## Adjustment of pressure toward a set minimum direct gap for NbNO (I4_1md)

At which pressure does the minimum direct gap of NbNO (I4_1md) come to 1.42 eV, within 0.01 eV? This was answered with PBE calculations in SIESTA. Runs were possible only at 0, 4, 8 and 16 GPa.

A first calculation at 16 GPa returned 1.35 eV. Run 1, at the end of the range, fell short of the target. The search therefore continued on the one remaining side with 8 GPa, which gave 1.40 eV. A linear estimate from the last two runs put the target near 4.8 GPa. The run at 4 GPa, the closest setting available, gave 1.42 eV. The tolerance was met at this point, and the search for 1.42 eV was complete.